# Search over biaxial strain in the (001) plane for a target density in SiGe2SnO8 (P-1)

At what biaxial strain in the (001) plane does the density of SiGe2SnO8 (P-1) come to 5.792 g/cm³, within 0.006 g/cm³? To answer this, we ran calculations with PBE in GPAW 26.7.0 at a sequence of settings. Our runs are restricted to -0.5, 0, +0.5 and +1 %, which means any answer must come from among these points.

Our starting point was 0 %, where the calculation gave 5.829 g/cm³. The value obtained so far was too high, and since stretching a crystal usually lowers its density, the search moved to +1 %, which gave 5.751 g/cm³. Drawing a straight line through the two most recent results puts the target near +0.47 %. We therefore chose +0.5 %, which is as close as the settings allow, and found 5.790 g/cm³. This lies within the tolerance, so the search ended here after three runs.